# Selecting by minimum optical phonon frequency among crystals of space group Cm

My question here is which of 11 crystals of space group Cm reaches a minimum optical phonon frequency of 37 cm⁻¹, with a tolerance of 2 cm⁻¹. I answered it by calculating candidates one after another with SevenNet-0+D3(BJ) in SevenNet 0.13.0. The following table summarises the mean nearest-neighbour distance of each candidate, taken from calculations carried out earlier.

```json
[
  {"candidate": "ScGa2InO6", "mean nearest-neighbour distance (Å)": 1.942},
  {"candidate": "YSc4GaN6", "mean nearest-neighbour distance (Å)": 2.183},
  {"candidate": "GaIn3TeSe3", "mean nearest-neighbour distance (Å)": 2.612},
  {"candidate": "PtSn2SeS5", "mean nearest-neighbour distance (Å)": 2.473},
  {"candidate": "Y2SiGeO7", "mean nearest-neighbour distance (Å)": 1.790},
  {"candidate": "La2SiGeO7", "mean nearest-neighbour distance (Å)": 1.818},
  {"candidate": "Sc2SiGeO7", "mean nearest-neighbour distance (Å)": 1.757},
  {"candidate": "GaIn4Sb3As2", "mean nearest-neighbour distance (Å)": 2.659},
  {"candidate": "ZnSn7O8", "mean nearest-neighbour distance (Å)": 2.171},
  {"candidate": "Sb4Te2Se3S", "mean nearest-neighbour distance (Å)": 2.865},
  {"candidate": "Sb4Te5Se", "mean nearest-neighbour distance (Å)": 2.974}
]
```

In earlier results for crystals of space group Cm, the mean nearest-neighbour distance and the minimum optical phonon frequency have mostly moved in opposite directions, a larger mean nearest-neighbour distance going with a lower minimum optical phonon frequency. I follow this trend in picking the next candidate.

The search starts with YSc4GaN6. Its minimum optical phonon frequency is 87 cm⁻¹. Too high. The next choice is therefore Sb4Te5Se, with a larger mean nearest-neighbour distance of 2.974 Å. Its result is 28 cm⁻¹. From the last two results, a linear estimate gives a mean nearest-neighbour distance of about 2.853 Å for the target. The candidate left with the closest mean nearest-neighbour distance is Sb4Te2Se3S (2.865 Å), and it gives 32 cm⁻¹. A straight line through the last two results puts the target at a mean nearest-neighbour distance of about 2.729 Å. Of the remaining candidates, GaIn4Sb3As2 comes nearest, at 2.659 Å, and it gives 38 cm⁻¹. The search is over: this is the crystal that meets the target of 37 cm⁻¹.